Sought: the pressure at which the lattice parameter c of Nb4VSe8 (P6_3/mmc) reaches 12.3288 Å, within 0.0300 Å. This is answered by calculations with r2SCAN in the unnamed plane-wave code. Runs can be performed at the following settings only: 0, 2, 4 and 8 GPa.

The search begins at 0 GPa, which gives 12.8203 Å.

The value so far is too high. Since pressure usually shortens the lattice parameters, 4 GPa was run next. It gave 12.5313 Å.

A straight line through the last two runs reaches the target at about 6.8 GPa. The nearest available setting, 8 GPa, gives 12.3152 Å.

This is close enough to the target. The search was completed in three runs.